Volume per atom of TaTe4 (P4/mcc) as a function of biaxial strain in the (001) plane

For TaTe4 (P4/mcc), the volume per atom depends on the biaxial strain in the (001) plane. Using PBEsol in GPAW 26.7.0, we search for the biaxial strain in the (001) plane that gives 26.707 Å³, within 0.090 Å³. Consider only -3.6, -2.4, -1.2 and 0 %, since runs at any other setting are not possible here.

The first run, at 0 %, gives 28.511 Å³.

With the value too high, the next setting is chosen on the side indicated by the fact that stretching a crystal usually gives it more volume. This is -2.4 %, and the result is 27.310 Å³.

A linear estimate based on the last two runs gives about -3.6 %. At -3.6 %, the nearest available setting, the result is 26.764 Å³.

The value is accepted. In total, three runs were made.